In2CuSnO6 (P-6m2): setting the in-plane stress through the choice of biaxial strain in the (0001) plane

The aim was an in-plane stress of -2.556 GPa for In2CuSnO6 (P-6m2), to within 0.200 GPa, by adjusting the biaxial strain in the (0001) plane. The calculations used r2SCAN in VASP. Calculations can only be run at the following settings: -1, -0.5, +0.5 and +1 %.

At +0.5 %, the calculation gives 1.227 GPa. Because more stretching needs more tensile stress, and the current value is too high, the appropriate next step is -1 %. The run there gives -2.578 GPa. This lies within the tolerance, so the search ends here.